## Matching a wanted surface energy within films with (11-20) faces

We seek a crystal among 17 films with (11-20) faces with a surface energy of 0.400 J/m², within 0.080 J/m². The surface energy is computed for one candidate at a time. The calculations use PET-MAD-S 1.6 in UPET. Each candidate's mean nearest-neighbour distance was calculated before. The values are listed here.

| candidate | crystal structure | film | mean nearest-neighbour distance (Å) |
|---|---|---|---|
| AlInAs2(11-20) | R3m | 8.3 Å | 2.483 |
| LiAgF2(11-20) | P6_3/mmc | 5.9 Å | 2.002 |
| NbSiC2(11-20) | R3m | 8.0 Å | 1.903 |
| B2PN(11-20) | R3m | 4.3 Å | 1.612 |
| K2Be2AsP(11-20) | P-6m2 | 5.7 Å | 2.431 |
| GaCuAsBr(11-20) | R3m | 4.1 Å | 2.321 |
| NbMoN2(11-20) | P-6m2 | 5.9 Å | 2.071 |
| CdHgTeSe(11-20) | P3m1 | 9.1 Å | 2.670 |
| SnPbTeSe(11-20) | R3m | 8.9 Å | 2.846 |
| TiWN(11-20) | P3m1 | 4.5 Å | 1.998 |
| Cd2SeS(11-20) | P3m1 | 8.6 Å | 2.520 |
| Cd2HgTeS2(11-20) | P3m1 | 6.4 Å | 2.550 |
| Cd2AsCl(11-20) | R3m | 8.8 Å | 2.560 |
| AuPd(11-20) | R-3m | 8.6 Å | 2.769 |
| TaSiC2(11-20) | R3m | 6.4 Å | 1.883 |
| Al4PN3(11-20) | P3m1 | 4.9 Å | 1.887 |
| Zn2TeS(11-20) | P3m1 | 8.1 Å | 2.364 |

The choice rests on earlier results for films with (11-20) faces. There, a larger mean nearest-neighbour distance mostly comes with a lower surface energy.

The first candidate is AlInAs2(11-20). Its surface energy comes out as 0.652 J/m². The value is too high. We choose Cd2AsCl(11-20), whose mean nearest-neighbour distance is larger, at 2.560 Å. It returns 0.211 J/m². Draw a straight line through the last two points. It meets the target near a mean nearest-neighbour distance of 2.527 Å. Cd2SeS(11-20) is closest, at 2.520 Å, and yields 0.346 J/m². This matches the target of 0.400 J/m². The crystal sought is found after three runs.